## The pressure at which InP (zinc blende) reaches the target lattice parameter a

This search looks for the pressure at which the lattice parameter a of InP (zinc blende) equals 5.8155 Å, with a tolerance of 0.0040 Å. The calculations are done with Vashishta in LAMMPS. No setting other than 0, 1, 2 and 3 GPa is available for a run.

The search begins at 0 GPa, which gives 5.8684 Å. The current result is too high, and pressure usually shortens the lattice parameters. This points to 2 GPa as the next setting. The run there gives 5.8183 Å. The target was 5.8155 Å. This result is within the tolerance, so no further run is needed.